To find the crystal among 12 crystals that contain palladium whose elastic constant C33 is 273 GPa, within 8 GPa, the candidates were calculated one by one with UPET at the PET-OMat-S level. The following table summarises the formation energy of each candidate as known from earlier calculations.

| candidate | formation energy (eV/atom) |
|---|---|
| FeCo2Pd4 (R-3m) | 0.0378 |
| AuPd2Sn (P4/mmm) | -0.3736 |
| SrGa2CdPd (P4/nmm) | -0.5376 |
| Co6Pd (P-3m1) | 0.0480 |
| InPd4Bi (P-6m2) | -0.3413 |
| Ni2Pd (P6_3/mmc) | 0.1565 |
| PdWSi (I4mm) | -0.0155 |
| Ag2Au3Pd4Sn3 (P-3m1) | -0.2590 |
| PdPtP (P-62m) | -0.3906 |
| LaPd2As2 (P4/mmm) | -0.8625 |
| FeNi3PdPt3 (P-4m2) | -0.1285 |
| Co2Ni2PdPt (P3m1) | 0.0309 |

For crystals that contain palladium, earlier results indicate that a higher formation energy usually goes together with a higher elastic constant C33. This helped in deciding which candidate to try. The first candidate is Ag2Au3Pd4Sn3, whose elastic constant C33 comes out as 141 GPa. Because the last result is too low, Ni2Pd was taken next, as its formation energy of 0.1565 eV/atom is higher, and the calculation gives 356 GPa. Drawing a straight line through the last two results, the target would be reached at a formation energy of about -0.0039 eV/atom, so the nearest remaining candidate, PdWSi (-0.0155 eV/atom), was calculated next and gives 266 GPa. This meets the target of 273 GPa within the tolerance, so the search ends with this crystal after three runs.